## Selecting crystals of two elements by minimum direct gap

Goal: find, among 12 crystals of two elements, a crystal whose minimum direct gap is within 0.10 eV of 3.51 eV. The minimum direct gap of each candidate is calculated separately with r2SCAN+D4 in VASP. Crystal structures were taken from earlier PBEsol relaxations.

The mean atomic mass of each candidate is known in advance:

\begin{tabular}{lrr}
\hline
candidate & structure & mean atomic mass (u) \\
\hline
SiC & P6\_3mc & 20 \\
In2O3 & Pbcn & 56 \\
InAs & wurtzite & 95 \\
GaN & wurtzite & 42 \\
InS & Pnnm & 73 \\
Al2S3 & R-3c & 30 \\
MgO & wurtzite & 20 \\
CuCl & wurtzite & 49 \\
AgCl & wurtzite & 72 \\
Al2Se3 & R-3c & 58 \\
CdO & wurtzite & 64 \\
BaO & NiAs type & 77 \\
\hline
\end{tabular}

Earlier results show a trend for crystals of two elements. Those whose mean atomic mass is higher mostly have a smaller minimum direct gap, and this guides the selection.

Candidate 1, In2O3, yields 1.56 eV.

That is too low, so a crystal with a lower mean atomic mass comes next: SiC, with a mean atomic mass of 20 u. It gives 3.56 eV.

The search therefore ends: this is the crystal sought.